Finding the pressure at which LiNbO3 (R3c) reaches a set density

Task: set the pressure so that the density of LiNbO3 (R3c) is 4.683 g/cm³, within 0.010 g/cm³. Method: SevenNet-0+D3(BJ). Program: SevenNet. Only the settings 0, 1.5, 3 and 6 GPa can be computed.

At 0 GPa, the first run gives 4.564 g/cm³. The value so far is too low. Since pressure raises the density, the next setting is 1.5 GPa. It gives 4.627 g/cm³.

A straight line through the last two runs reaches the target at about 2.8 GPa. The nearest available setting is 3 GPa. It gives 4.688 g/cm³. The target 4.683 g/cm³ is met within the tolerance. The search ends here.